## A search among crystals of space group P4/mmm for a specified formation energy

The aim is to find, among 11 crystals of space group P4/mmm, a crystal whose formation energy is -0.4287 eV/atom to within 0.0800 eV/atom. Candidates are calculated one after another using RPA@r2SCAN in VASP. Prior to these calculations, all structures were relaxed using r2SCAN.

The candidates and their mean atomic mass, which is already known, are given below.

```
candidate  mean atomic mass (u)
Al4Ni3Ru                   48.1
CoW                       121.4
Al4GaIr5                  113.9
SrCdO2                     58.0
InAuPd2                   131.2
RhW                       143.4
AlInSe2                    74.9
IrW                       188.0
In2SeS                     85.2
MgCdO2                     42.2
CaCrO2                     31.0
```

Earlier results for crystals of space group P4/mmm show that those with a higher mean atomic mass mostly also have a higher formation energy. This relation guides the choice of the next candidate.

1. The search starts with SrCdO2, and the result is -2.1036 eV/atom.
2. The last value being too low, RhW follows, with a higher mean atomic mass of 143.4 u. It returns -0.1508 eV/atom.
3. On a linear estimate from the last two results, a mean atomic mass of roughly 131.2 u is required. The nearest remaining candidate is InAuPd2, at 131.2 u, which yields -0.4968 eV/atom.

This candidate satisfies the target within the tolerance, which completes the search after three runs.